At which biaxial strain in the (0001) plane does Si2Ge (P-3m1) have a mean nearest-neighbour distance of 2.376 Å? Tolerance 0.002 Å. Runs use Tersoff in LAMMPS. The available settings are -3.6, -2.4, -1.2 and 0 %. Nothing in between can be run.

Initial setting -3.6 %. Got 2.334 Å. So far the value is too low. We know that stretching a crystal usually moves its atoms apart. That points to -1.2 %, which gives 2.366 Å. From a straight line through the last two results: about -0.5 %. Nearest setting, 0 %, gives 2.376 Å. That is within the tolerance. We stop here.